At what biaxial strain in the (100) plane does the mean nearest-neighbour distance of Nb2W2TeSe7 (Cm) reach 2.579 Å, to within 0.001 Å? Calculations with PBE+D3(BJ) in VASP 6.6.1 answer the question. Any answer has to come from a short list, since runs are available at -3, -1.5, 0, +1.5 and +3 % and nowhere in between.

We begin at 0 %, which yields 2.563 Å. Because stretching a crystal usually moves its atoms apart, a value that is too low points towards +3 %. Running that setting yields 2.579 Å. That lies within the tolerance, and no further runs are needed.